For NaBr (rock salt), I searched for the share of Br replaced by Cl that gives a mean nearest-neighbour distance of 2.95 Å within 0.01 Å, using calculations with PBEsol in VASP 6.6.1. The settings available to me were 0, 25, 50, 75 and 100 %, and no others.

The first calculation was at 25 %, and the result was 2.92 Å. The first result was too low. To see which direction would bring it up, I also calculated at 75 % and got 2.84 Å. From a linear estimate based on the last two runs, the target should be at about 6 %. I ran the closest available setting, 0 %, and got 2.96 Å. Since this lies within the tolerance, I took it as the final result and stopped.

All of the runs from this section are summarised below in the order they were made.

| share replaced (%) | mean nearest-neighbour distance (Å) |
|---|---|
| 25 | 2.92 |
| 75 | 2.84 |
| 0 | 2.96 |